This search asks at which strain along [001] under uniaxial stress Mn2Ni3Pd3N2 (P4mm) reaches a transverse strain of 0.529 %, within 0.070 %. Quantum ESPRESSO with PBE supplies the values. Only the settings -1.6, -0.8, +0.8 and +1.6 % are available for a run, and the search stays within them.

Starting at −0.8 %, we find 0.258 %. At this point the value is too low. The next run uses −1.6 %, because a crystal that is stretched in one direction usually shrinks across it, and it gives 0.526 %. The search ends here, since the result matches 0.529 % within the tolerance.